## Biaxial strain in the (001) plane needed for a given minimum direct gap in GaAs (zinc blende)

Search over biaxial strain in the (001) plane for GaAs (zinc blende). Target minimum direct gap: 0.23 eV ± 0.01 eV. Method PBE, program VASP 6.6.1. Runs are possible only at -2.4, -1.6, -0.8 and 0 %.

First run at 0 % gives 0.15 eV. Run one sat at the edge of the available settings and came out too low. With one side left to search, -1.6 % is next. Result: 0.23 eV. This result is close enough to 0.23 eV, and the search ends.